To find the pressure for which the lattice parameter b of Mo4Te5Se3 (Pm) equals 3.335 Å within 0.004 Å, we run a series of rev-vdW-DF2 calculations in VASP. The choice is restricted to the settings 0, 2, 4 and 8 GPa, since runs are possible at these values only.

At 0 GPa, the starting point, the result is 3.416 Å. It is well established that pressure usually shortens the lattice parameters. With the current value too high, the sensible next choice is 4 GPa, and it yields 3.373 Å.

A linear estimate through the two most recent results points to about 7.5 GPa. At 8 GPa, the nearest setting available, we get 3.336 Å. Since this lies within the tolerance, no further runs are needed.

For reference, every run described above is collected in the following table, in the order it was carried out.

```json
[
  {"pressure (GPa)": 0, "b (Å)": 3.416},
  {"pressure (GPa)": 4, "b (Å)": 3.373},
  {"pressure (GPa)": 8, "b (Å)": 3.336}
]
```